Which of 8 crystals of space group P4/mmm that contain fluorine has a bulk modulus of 90.19 GPa, within 3.00 GPa? The bulk modulus is calculated with PET-OMAD-S in UPET for one candidate at a time.

Earlier calculations give the volume per atom of each candidate, as listed below.

```
candidate  volume per atom (Å³)
BaSrF4                   17.649
RbKF2                    20.564
HfSF2                    20.392
CaCdF4                   13.172
Cs2HF                    27.701
CaPbF4                   15.149
ZrSF2                    21.010
TiSF2                    17.392
```

Among crystals of space group P4/mmm that contain fluorine, a larger volume per atom has mostly gone together with a lower bulk modulus in earlier results, and the choice of candidates follows this trend.

1. First, HfSF2 is calculated. Its bulk modulus comes out as 99.99 GPa.
2. This is too high, so a crystal with a larger volume per atom comes next: ZrSF2, with a volume per atom of 21.010 Å³. It gives 91.58 GPa.

It is thus the crystal that was looked for.